There are 14 crystals of space group Pm to choose from, and the one wanted has a formation energy of -0.6246 eV/atom, to within 0.0200 eV/atom. Its formation energy is found by calculations with LDA in SIESTA, done for one candidate after another. The mean nearest-neighbour distance of each candidate is already known from earlier calculations and is listed in the table below.

```
candidate	mean nearest-neighbour distance (Å)
Mo2Te3Se	2.6580
In4SeS3	2.5521
HfNbCo4Mo2Si4	2.3504
Mo4Te3Se5	2.5765
WMoSe4	2.5401
HfV2WSi4	2.4791
WMoS4	2.3965
Ga8Te3Se3S2	2.4387
Co2Pd2Si3Ge	2.2973
Hf3VAlSi3	2.5155
GeSnSe3S	2.5677
WMoTe4	2.7346
Ni2PtRuSi4	2.3221
Pt3IrSi4	2.4024
```

For crystals of space group Pm, previous calculations suggest that a larger mean nearest-neighbour distance usually goes together with a higher formation energy. The search made use of this trend.

Starting with Pt3IrSi4, the formation energy comes out as -0.7510 eV/atom.

The value is too low. The next choice is therefore Hf3VAlSi3, which has a larger mean nearest-neighbour distance of 2.5155 Å, and its result is -0.6595 eV/atom.

A straight line through the two latest results points to a mean nearest-neighbour distance near 2.5586 Å. The remaining candidate closest to this is In4SeS3 (2.5521 Å). The calculation yields -0.6186 eV/atom.

With this value inside the tolerance, this crystal is the one that was looked for.